Which of 15 crystals of space group R-3m has a volume per atom of 21.573 Å³, within 0.700 Å³? The volume per atom is calculated with PBEsol in VASP 6.6.1, one candidate at a time. The mean atomic mass of each candidate is already known and is listed below.

```json
[
  {"candidate": "NaHF2", "mean atomic mass (u)": 15.50},
  {"candidate": "Ca2NCl", "mean atomic mass (u)": 32.40},
  {"candidate": "LiCoSe2", "mean atomic mass (u)": 55.95},
  {"candidate": "Zr3TiS8", "mean atomic mass (u)": 48.17},
  {"candidate": "Al4C3", "mean atomic mass (u)": 20.57},
  {"candidate": "Sc4Te3", "mean atomic mass (u)": 80.37},
  {"candidate": "Sc3AlCd2O8", "mean atomic mass (u)": 36.76},
  {"candidate": "KNdTe2", "mean atomic mass (u)": 109.63},
  {"candidate": "Co3PtGeS2", "mean atomic mass (u)": 72.66},
  {"candidate": "YSc2", "mean atomic mass (u)": 59.61},
  {"candidate": "PtSnO2", "mean atomic mass (u)": 86.45},
  {"candidate": "BaHgCl2F2", "mean atomic mass (u)": 74.47},
  {"candidate": "Na2Li2SeO", "mean atomic mass (u)": 25.81},
  {"candidate": "Li4Fe3NiO8", "mean atomic mass (u)": 23.87},
  {"candidate": "Ti4CN3", "mean atomic mass (u)": 30.69}
]
```

Earlier results for crystals of space group R-3m show that a higher mean atomic mass mostly goes with a larger volume per atom. This is used to guide the choice of candidates.

1. A first calculation is made for Ti4CN3, giving 9.453 Å³.
2. As the value lies below the target, BaHgCl2F2 is selected, having a higher mean atomic mass of 74.47 u. It gives 25.108 Å³.
3. A straight line through the last two results puts the target at a mean atomic mass of about 64.58 u. Of the remaining candidates, YSc2 comes nearest (59.61 u) and gives 25.798 Å³.
4. Contrary to the rule of thumb, the result for YSc2 moved away from the target. The mean atomic mass is therefore not a sufficient guide, and the search is continued. Since the result is too high, a lower mean atomic mass is required. The candidate Zr3TiS8 (48.17 u) gives 21.684 Å³.

The target, 21.573 Å³, is met by this crystal, which is therefore the one sought.